Determination of the pressure yielding a specified lattice parameter a for LaAgO2 (P6_3/mmc)

Calculations with PBE in the unnamed plane-wave code were used to find the pressure at which LaAgO2 (P6_3/mmc) attains a lattice parameter a of 3.65 Å, within 0.02 Å. The settings available for the runs are limited to 0, 5, 10 and 20 GPa.

At 0 GPa, the first calculation yielded 3.84 Å. The result up to this point was too high. This, together with the fact that pressure usually shortens the lattice parameters, led to 10 GPa being calculated next, and 3.71 Å was obtained. The change was in the correct direction but insufficient. A run at 20 GPa, further along, gave 3.61 Å. The search was concluded without success. Neighbouring settings 10 GPa and 20 GPa give results on either side of 3.65 Å, but outside the tolerance. A linear estimate puts the target at roughly 16.0 GPa, while the best available result is 3.61 Å, for 20 GPa.

In the following table, each run is listed in the order of its execution.

| pressure (GPa) | a (Å) |
|---|---|
| 0 | 3.84 |
| 10 | 3.71 |
| 20 | 3.61 |